## Matching the volume per atom to a target across crystals of space group P4/mmm

Which of 15 crystals of space group P4/mmm has a volume per atom of 19.37 Å³, within 1.00 Å³? The volume per atom is calculated with PBE in VASP 6.6.1, one candidate at a time.

Already available for every candidate is its mean atomic mass:

```
candidate  mean atomic mass (u)
Sc2GeTe2                     84
Sr3Os                       113
Ga2As2Te                     83
GaN                          42
Al2BC3                       17
PdRuGe3                      85
Be3ReH                       43
SrOs                        139
KBe4I                        34
Sc2SnS                       60
ZrIn2Te2                    115
RbCl2                        52
Ta2PtS4                      98
Ba2AlO                       79
MgCd3S4                      61
```

The mean atomic mass serves as a guide here, since earlier results for crystals of space group P4/mmm show that a higher mean atomic mass mostly comes with a larger volume per atom.

The first candidate is PdRuGe3, with a volume per atom of 23.48 Å³. Above the target. Next is Ba2AlO, whose mean atomic mass is lower at 79 u, with a result of 26.52 Å³. The result for Ba2AlO moved away from the target, against the rule of thumb, so the mean atomic mass is not all that matters. Since that is too high, RbCl2, with a lower mean atomic mass of 52 u, is next. Result: 35.26 Å³. RbCl2 breaks the rule of thumb: its result lies further from the target, so more than the mean atomic mass plays a part. Since that is too high, Al2BC3, with a lower mean atomic mass of 17 u, is next. Result: 12.03 Å³. From the last two results, a linear estimate puts the target near a mean atomic mass of 28 u. The next candidate is therefore KBe4I, with 34 u. It gives 19.41 Å³. This crystal matches the target value 19.37 Å³, so the search stops after five runs.